At which share of Ge replaced by Si does the lattice parameter a of GeS2 (P4_2/nmc) reach 3.3323 Å, within 0.0060 Å? We answer this with HSE06+D3(BJ) calculations in the unnamed code. The settings available for the runs are 0, 25, 50, 75 and 100 %, and no others.

First setting: 25 %. Result: 3.4203 Å.

That is too high. One run does not show which way to go, so a second run follows at 50 %. It gives 3.3898 Å.

The linear estimate from the last two runs puts the target near 97 %. We run at 100 %, the closest setting available, and get 3.3316 Å.

This meets the target of 3.3323 Å within the tolerance. The search is complete.

The table below lists all runs described above, in the order in which they were made.

```
share replaced (%)   a (Å)
25                  3.4203
50                  3.3898
100                 3.3316
```